The task was to find the pressure that brought the lattice parameter c of NiCu (R-3m) to 12.15 Å, within 0.01 Å. Calculations were done with PBEsol in Quantum ESPRESSO. Runs were possible only at 0, 2, 4 and 6 GPa.

The search began at 0 GPa, with a result of 12.19 Å.

So far the value had been too high. As pressure usually shortens the lattice parameters, the search continued at 2 GPa, where the result was 12.15 Å.

This met the target of 12.15 Å within the tolerance after two runs in total.